We seek the strain along [010] under uniaxial stress that brings the volume per atom of Na2TaNbO6 (Amm2) to 13.029 Å³, within 0.007 Å³, using MACE-MPA-0 calculations in MACE. Given: calculations can be carried out at 0, +0.8, +1.6 and +2.4 % and at no intermediate or further setting.

At 0 %, the first run gives 12.882 Å³. Result so far: too low. Known relation: stretching a crystal usually gives it more volume. Next setting accordingly: +0.8 %. Value: 12.929 Å³. By a straight line through the last two points, the target lies at about +2.50 %. Next run at +2.4 %, the nearest possible setting, gives 13.027 Å³. This is within the tolerance, and the search ends.

Summary of runs in the sequence carried out:

```
strain (%)  volume per atom (Å³)
0                         12.882
0.8                       12.929
2.4                       13.027
```